### Finding the biaxial strain in the (0001) plane that gives GaIn4Bi5 (R3m) its target density

Goal: find the biaxial strain in the (0001) plane at which the density of GaIn4Bi5 (R3m) reaches 6.949 g/cm³, within 0.010 g/cm³. We run PET-MAD-S 1.6 calculations in UPET. The only settings we can calculate are 0, +0.75, +1.5 and +2.25 %.

The run at +1.5 % gives 6.882 g/cm³.

So far the value is too low, and stretching a crystal usually lowers its density. This points to 0 % as the next setting. It gives 7.037 g/cm³.

The linear estimate from the last two runs points to +0.85 %. We run at +0.75 %, the closest setting we have, and get 6.956 g/cm³.

The value is close enough to 6.949 g/cm³, so the search closes after three runs.